The question was which biaxial strain in the (0001) plane brings the volume per atom of ScIn3Fe2S8 (R-3m) to 21.73 Å³, give or take 0.02 Å³. I answered it with SevenNet-l3i5 runs in SevenNet 0.13.0. Keep in mind that the settings are limited to -0.75, 0, +0.75 and +1.5 %.

I began with a run at -0.75 %. It came out at 21.28 Å³. The value so far is too low. We know that stretching a crystal usually gives it more volume. So I tried +0.75 % next. It gives 21.58 Å³.

Drawing a straight line through the last two points gives about +1.50 %. The closest I could run was +1.5 %, which gave 21.74 Å³. This lies within the tolerance of the target. The search took three runs.